## A worked search: the density of crystals of three elements

Which of 10 crystals of three elements had a density of 5.054 g/cm³, within 0.200 g/cm³? To find out, we calculated the density of one candidate at a time, using PBEsol in the unnamed plane-wave code.

Before starting, we collected the known mean atomic mass of each candidate in a table.

```
candidate,structure,mean atomic mass (u)
GaInAs2,P-4m2,83.60
NiCu2Ag,I4/mmm,73.41
Cd2SeS,Pmn2_1,83.96
FeCoNi6,P4/mmm,58.37
ScFeO3,R32,29.76
AgPtW2,Pmm2,167.66
NbVO4,P2_1/c,34.64
W4Si7Ge,Amm2,83.72
PdRuSi,Amm2,78.52
VCrNi8,P4/m,57.25
```

We used a trend seen in earlier results for crystals of three elements: those with a higher mean atomic mass mostly had a higher density. This guided which candidate we picked. We started with FeCoNi6. Its density was 9.217 g/cm³. The last value was too high, so we looked for a lower mean atomic mass. With 34.64 u, NbVO4 fit, and it gave 5.330 g/cm³. Using a linear estimate from the last two results, we expected the target at a mean atomic mass of about 32.96 u. Among the remaining candidates, ScFeO3 was nearest, at 29.76 u. It gave 4.555 g/cm³. The results and the rule behind the search told us that the wanted crystal should have a mean atomic mass between 29.76 u and 34.64 u. Since no candidate we had not yet tried lay in that range, we stopped there. Of the crystals we computed, NbVO4 came closest, with a value of 5.330 g/cm³.